**The mean nearest-neighbour distance of HfTiSi2 (Pmc2_1) as a function of the biaxial strain in the (001) plane**

Using PBE in VASP, we seek the biaxial strain in the (001) plane for which the mean nearest-neighbour distance of HfTiSi2 (Pmc2_1) comes to 2.5217 Å, allowing a tolerance of 0.0030 Å. Only the settings -1.5, -0.75, 0, +0.75 and +1.5 % were available for the calculations, and any answer must be drawn from them.

Starting at -0.75 %, the calculation returns 2.5268 Å. The value so far was too high. Because stretching a crystal usually moves its atoms apart, the next run used -1.5 %, which gave 2.5132 Å. The search ended without a match. The target of 2.5217 Å lies between the results for -1.5 % and -0.75 %, which are adjacent among the available settings, yet both miss it by more than the tolerance. The nearest result is 2.5268 Å, for -0.75 %, and linear interpolation places the target at about -1.03 %.